The task is to find, among 16 films that contain zinc, one with an ionisation energy of 7.66 eV to within 0.20 eV. I run HSE06 in VASP for one candidate after another. I list below the known band gap of the candidates, as obtained in earlier calculations.

```
candidate           crystal structure    film  band gap (eV)
TiZnO3(10-11)                     R-3  16.7 Å          4.631
Y2ZnNiO6(11-20)                   R-3  10.9 Å          2.034
Ta2ZnO6(001)                 P4_2/mnm  13.7 Å          4.169
Sr2ZnCu2S2O2(100)              I4/mmm   7.9 Å          1.880
ZnGeO3(001)                      Pnma   5.0 Å          3.244
LaZnPO(100)                    P4/nmm  12.0 Å          1.951
SrZnO2(010)                      Pnma   8.3 Å          2.937
Mg2Zn3TeSe4(11-20)                R3m   8.2 Å          2.956
Mg2ZnCdSe4(100)                 I-42m  14.8 Å          1.506
ZrZnN2(11-20)                    P3m1   9.8 Å          3.299
MgZn2P2(11-20)                  P-3m1   5.9 Å          1.312
ZnGaAgSe3(010)                     Cm  10.0 Å          2.327
Ba3ZnN2O(110)                  P4/mmm  14.4 Å          1.285
ZnAlNO(100)                    Pca2_1  13.7 Å          3.016
ZnAlSbTe(11-20)                   R3m   8.7 Å          1.937
KZnP(11-20)                  P6_3/mmc   4.0 Å          1.902
```

Among films that contain zinc, a larger band gap has mostly gone with a higher ionisation energy in earlier results, and this guides my choice. For MgZn2P2(11-20), the first candidate, the ionisation energy comes out as 5.31 eV. That is too low, so I take a crystal with a larger band gap next: SrZnO2(010), whose band gap is 2.937 eV. It gives 5.00 eV. The result for SrZnO2(010) moved away from the target, against the rule of thumb, so the band gap is not all that counts. I continue the search. With the result below the target, I move to TiZnO3(10-11), whose band gap of 4.631 eV is larger. The calculation gives 7.75 eV. This crystal meets the target, and I end the search.